Of 10 crystals of space group P3m1, one with an effective hole mass of 0.117 mₑ, within 0.007 mₑ, is sought. Each candidate is calculated in turn with LDA in CP2K 2026.2. The minimum direct gap of each candidate is known from earlier calculations:

| candidate | minimum direct gap (eV) |
|---|---|
| Al3SbAs2 | 0.847 |
| Ga8Se7S | 0.742 |
| AlGa2As3 | 0.758 |
| ScAlP2 | 1.674 |
| MgPbTeSe | 1.310 |
| MgZnSe2 | 1.457 |
| LaYTe3 | 0.843 |
| LaYSe3 | 1.465 |
| Al4Sb3As | 0.376 |
| LaYS3 | 1.877 |

Earlier results for crystals of space group P3m1 show that those with a larger minimum direct gap mostly have a larger effective hole mass. This guides the choice among the candidates. First candidate: LaYTe3, with an effective hole mass of 0.200 mₑ. Since the last result is too high, the next candidate has a smaller minimum direct gap: AlGa2As3, at 0.758 eV, giving 0.115 mₑ. The target is 0.117 mₑ, and this crystal meets it. Total: two runs.